A target longitudinal speed of sound among crystals of two elements

The question is which of 9 crystals of two elements has a longitudinal speed of sound of 6.3 km/s, within 0.1 km/s. The longitudinal speed of sound is calculated with PBE in Quantum ESPRESSO 7.5, one candidate at a time. The following values of the volume per atom were calculated earlier. There is one per candidate.

```
candidate	volume per atom (Å³)
AlNi3 (Cu3Au type)	11.34
AuPt (WC type)	16.70
Li2S (antifluorite)	15.48
KI (rock salt)	45.84
CdSe (zinc blende)	29.42
ZrN (rock salt)	12.12
NaF (rock salt)	13.11
WO3 (P4/nmm)	14.24
K2O (antifluorite)	22.41
```

For crystals of two elements, earlier data link volume per atom and longitudinal speed of sound in opposite directions. A larger volume per atom mostly comes with a lower longitudinal speed of sound. The search follows this link. The first candidate is KI. Its longitudinal speed of sound comes out as 2.5 km/s. The value falls short of the target. The search moves to a smaller volume per atom. AuPt has 16.70 Å³ and gives 3.6 km/s. The value is too low. The next crystal, AlNi3, has a smaller volume per atom of 11.34 Å³. The result is 6.3 km/s. The result is within the tolerance of the target. This crystal is the answer, found after three runs.